### Selecting from crystals of two elements a crystal of given Debye temperature

Among 10 crystals of two elements, we look for one whose Debye temperature comes to 518.9 K within 10.0 K, calculating the Debye temperature with SevenNet-0 in SevenNet 0.13.0 for one candidate after another. As a starting point, the following table lists the volume per atom for each candidate, as known from earlier calculations.

| candidate | structure | volume per atom (Å³) |
|---|---|---|
| SnO2 | Pbca | 13.2 |
| Fe4Ni | Fmmm | 11.4 |
| Si5Sn3 | R3 | 23.4 |
| LiBi | P4/mmm | 23.9 |
| TiAl | P4/mmm | 16.2 |
| RhW | WC type | 15.3 |
| AlN | rock salt | 8.4 |
| MoN | WC type | 10.3 |
| InSb | zinc blende | 36.5 |
| NiCu3 | Cu3Au type | 11.6 |

Earlier results for crystals of two elements show that those with a larger volume per atom mostly have a lower Debye temperature. This guides the choice among the candidates.

The search starts with LiBi, and the result is 126.3 K. As the last result is too low, we move to MoN, whose volume per atom is smaller at 10.3 Å³, and obtain 523.7 K. The value lies within the tolerance, so this is the crystal the search was meant to find.